Runs with LDA in GPAW determine at which pressure the band gap of NaYF4 (R-3m) comes to 7.11 eV, within 0.02 eV. Calculations can be run at 0, 2.5, 5 and 7.5 GPa only.

Starting at 0 GPa gives 6.81 eV.

The result of the first run, made at an end of the range, is too low. Only settings on one side are left, and 2.5 GPa comes next, giving 6.93 eV.

Right direction, too short a step. The next run, at 5 GPa, gives 7.03 eV.

By a straight line through the last two runs, the target lies near 7.0 GPa. At 7.5 GPa, the nearest available setting, the result is 7.11 eV.

This meets the target within the tolerance. The search ends after four runs.

For reference, the complete sequence of runs is tabulated below.

```json
[
  {"pressure (GPa)": 0, "band gap (eV)": 6.81},
  {"pressure (GPa)": 2.5, "band gap (eV)": 6.93},
  {"pressure (GPa)": 5, "band gap (eV)": 7.03},
  {"pressure (GPa)": 7.5, "band gap (eV)": 7.11}
]
```